## Ti4CN3 (Cmmm): the biaxial strain in the (100) plane required for a given in-plane stress

Calculations with PBE in VASP 6.6.1 were used to find the biaxial strain in the (100) plane at which Ti4CN3 (Cmmm) has an in-plane stress of -3.0 GPa, within 0.6 GPa. Only -1, -0.5, +0.5 and +1 % are available as settings for these runs.

The first run, at +1 %, gave 5.7 GPa. The run so far gave a value that is too high, and more stretching needs more tensile stress. This points towards -0.5 %, which was run next and gave -3.0 GPa. This lies within the tolerance, and the search was stopped after two runs.